The aim here is to find the strain along a shortest lattice vector under uniaxial stress at which the electron affinity of InS (single layer) reaches 4.47 eV within 0.01 eV, using r2SCAN+D3(BJ) calculations in GPAW. The geometries were taken from an earlier relaxation with PBEsol. Runs are available at 0, +1.5, +3 and +4.5 % and at no other settings, which means the setting in question can only be one of these.

The first run, at 0 %, gives 4.29 eV. The first run sat at one end of the available settings, and its value came out too low. That left settings on one side only, so the search moved to +3 %, which gave 4.42 eV. A linear estimate from the last two results places the target near +4.2 %. The closest setting available is +4.5 %, where the value is 4.49 eV. The settings +3 % and +4.5 % sit next to each other and their results enclose 4.47 eV, but both fall outside the tolerance. Of the two, +4.5 % comes closest, at 4.49 eV. A straight line drawn between the results meets the target at roughly +4.1 %.